Finding the pressure that gives ZrO2 (P4_2/nmc) a target volume per atom

At which pressure does the volume per atom of ZrO2 (P4_2/nmc) reach 11.20 Å³, within 0.02 Å³? Answered by PBEsol calculations in the unnamed plane-wave code. The settings are limited to -2, -1, 0, 0.9, 2.1, 4.5, 9, 15, 22.5 and 30 GPa.

Beginning at 0 GPa: 11.09 Å³. Value too low. Because pressure lowers the volume per atom, the search moves to -2 GPa. Result: 11.21 Å³. The target of 11.20 Å³ is met within tolerance, so the search stops here. For exactly 11.20 Å³, interpolation between runs gives about -1.833 GPa.